## Target density of CoCuAg2 (P2/m): search over biaxial strain in the (010) plane

The density of CoCuAg2 (P2/m) is to reach 9.859 g/cm³, within 0.020 g/cm³, by choice of the biaxial strain in the (010) plane. Runs use PBEsol in Quantum ESPRESSO. The available settings are limited to -1.6, -0.8, 0, +0.8 and +1.6 %.

The search starts at 0 %, with a result of 10.064 g/cm³. So far the result is too high, and because stretching a crystal usually lowers its density, the search moves to +1.6 %: 9.865 g/cm³. The result is within the tolerance, and the search stops.